For Cs3RbF4 (Cmmm), we search for the strain along [100] under uniaxial stress that gives a transverse strain of 0.48 % within 0.05 %. The calculations use PET-MAD-S 1.6 in UPET 0.3.1. Calculations are possible at -1.5, -0.75, +0.75 and +1.5 % and at no intermediate or further settings.

We start at +1.5 % and obtain -0.51 %. The value so far is too low. Since a crystal that is stretched in one direction usually shrinks across it, the next run moves to +0.75 %, which gives -0.27 %.

A straight line through the two latest results crosses the target near -1.59 %. We therefore calculate at -1.5 %, the nearest setting, and get 0.46 %. At -1.5 % we reach 0.46 %, close enough to 0.48 %, so the search stops after three runs.

For reference, the table below collects every run from the preceding paragraphs in chronological order.

```
strain (%)  transverse strain (%)
1.5                         -0.51
0.75                        -0.27
-1.5                         0.46
```